Here is the search for a maximum atomic spin moment of 1.577 μB, within 0.100 μB, among 11 crystals of space group Imm2. The maximum atomic spin moment was calculated for one candidate at a time, with WC in FLEUR MaX-R8.1. I should mention that the crystal structures were relaxed beforehand with PBEsol, not with the method used here.

The table below gives the density of states near the Fermi level for each candidate, taken from earlier calculations.

| candidate | DOS within 0.2 eV of the Fermi level (states/eV per atom) |
|---|---|
| CoNiCu2 | 1.067 |
| TaCo2Ru2Mo | 1.494 |
| FeNiPt | 0.867 |
| FeCoPt | 1.114 |
| FeCoNi | 1.134 |
| Ni3Pd | 1.937 |
| AlCo2Cu2 | 0.660 |
| TaCo2Ru2W | 1.436 |
| Co3Pd | 0.901 |
| FeCoPd | 1.078 |
| FeNiPd | 0.717 |

Past results for crystals of space group Imm2 show the density of states near the Fermi level and maximum atomic spin moment moving in opposite directions for the most part, with a higher density of states near the Fermi level generally meaning a smaller maximum atomic spin moment. That shaped the order of the search.

1. For Co3Pd, the first candidate, the maximum atomic spin moment came out as 1.783 μB.
2. With the result too high, I turned to CoNiCu2, which has a higher density of states near the Fermi level (1.067 states/eV per atom), and obtained 1.566 μB.

So this is the crystal in question, and the search ended after two runs.